# Screening crystals of three elements for a chosen effective hole mass

The target is an effective hole mass of 1.9 mₑ, within 0.1 mₑ. The candidates are 13 crystals of three elements. Each run uses r2SCAN in VASP on one candidate. For each candidate, the band gap is already known from previous calculations. The table collects these values.

| candidate | band gap (eV) |
|---|---|
| Mg2ZnO3 (P-6m2) | 2.5 |
| Sc4GaN5 (R-3m) | 0.7 |
| HfSnS4 (I-4) | 1.9 |
| Mg4TeSe3 (P-43m) | 2.7 |
| Mg8Si3Ge (Pm-3m) | 0.3 |
| AlPO4 (Pnma) | 6.6 |
| Zn2CdS3 (Cmc2_1) | 2.3 |
| LaYO3 (R-3c) | 4.9 |
| AlIn4As5 (R3m) | 0.4 |
| ThPtSn (half-Heusler) | 0.9 |
| ScAuO2 (R-3m) | 2.2 |
| Y2MgTe4 (P-6m2) | 1.3 |
| MgGeP2 (I-42d) | 1.7 |

Among crystals of three elements, a larger band gap mostly goes with a larger effective hole mass. The search uses this to pick candidates.

1. Candidate 1 is Zn2CdS3, with an effective hole mass of 0.5 mₑ.
2. The value is below the target. The next candidate should have a larger band gap. AlPO4 has 6.6 eV, and it gives 1.8 mₑ.

This value is close enough to the target. No further crystal is checked.